Finding the pressure that gives HfSe2 (P4_2/nmc) a target change in volume per atom

This search aims to find the pressure at which HfSe2 (P4_2/nmc) attains a change in volume per atom of -1.8 %, to within 0.1 %, using PBE calculations in ABINIT 10.8.3. Only the settings 0.5, 1, 1.5 and 2 GPa were available for the calculations, and any answer must be drawn from them.

Starting at 1 GPa, the calculation returns -1.2 %. This is too high, and a single run does not show which way to go, so a second run is made at 2 GPa. It gives -2.4 %.

A straight line through the last two runs reaches the target at about 1.50 GPa. The nearest available setting is 1.5 GPa, which gives -1.8 %. This lies within the tolerance, so the search ends here.